**Which pressure gives the target density for Al4C3 (R-3m)**

I searched for the pressure that gave Al4C3 (R-3m) a density of 3.291 g/cm³ within 0.020 g/cm³, calculating each setting with PET-OMAD-S in UPET. I was limited to runs at 0, 5, 10, 15 and 20 GPa, so no intermediate settings were tried.

Starting at 0 GPa, I got 2.973 g/cm³. The result so far was too low, and pressure raises the density. That pointed to 5 GPa as the next setting, which gave 3.062 g/cm³. Drawing a straight line through the last two results put the target at roughly 17.9 GPa, so I ran the closest available setting, 20 GPa. It gave 3.292 g/cm³. That matched the target of 3.291 g/cm³ within the tolerance, so I stopped.